At which strain along [111] under uniaxial stress does the volume per atom of TiN (rock salt) come to 9.167 Å³, within 0.004 Å³? GFN1-xTB calculations in tblite 0.8.0 were used to find out. The available runs covered -0.8, 0, +0.8 and +1.6 %, and nothing in between or beyond.

At +1.6 %, the initial run yielded 9.222 Å³. The last result was too high. The next setting, +0.8 %, was chosen on the side indicated by the fact that stretching a crystal usually gives it more volume. It gave 9.192 Å³.

A straight-line estimate through the last two results gave roughly +0.13 %. Rounded to the nearest available setting, 0 %, this yielded 9.165 Å³. The result met the target of 9.167 Å³ within the tolerance, so no further runs were made.